For SrTiSi2 (Pmc2_1), the question is which pressure gives a lattice parameter b of 6.42 Å within 0.03 Å. It is answered with PBEsol calculations, run in VASP. Runs are possible at 0, 2, 4 and 8 GPa, and not at any setting in between.

The search starts at 0 GPa, with a result of 6.68 Å. It is known that pressure usually shortens the lattice parameters. As the value obtained so far is too high, the search moves to 2 GPa, and the result there is 6.51 Å. That step was in the right direction but too small, and the next run is at 4 GPa. It yields 6.35 Å. No setting reaches the target of 6.42 Å. The neighbouring settings 2 GPa and 4 GPa give results on either side of it, but neither lies within the tolerance. The closer of the two is 4 GPa, with 6.35 Å. A straight line between the two results crosses the target at about 3.1 GPa.